The aim is a band gap of 5.14 eV (tolerance 0.08 eV) for SiGe3O8 (C2), to be reached by varying the share of Ge replaced by Sn. Calculations use PBE0@PBE in GPAW 26.7.0. The crystal structures were relaxed beforehand with PBE. The accessible settings are restricted to 0, 33.3, 66.7 and 100 %.

At 0 %, the initial calculation yields 6.27 eV. The opening run at the edge of the range produced a value that is too high. With one side excluded, the search continues at 33.3 %, which yields 5.39 eV. Right direction, insufficient step: we continue to 100 % and obtain 4.62 eV. A straight line through the last two runs reaches the target at about 55 %. The nearest available setting, 66.7 %, gives 5.13 eV. This value falls inside the tolerance, which concludes the search.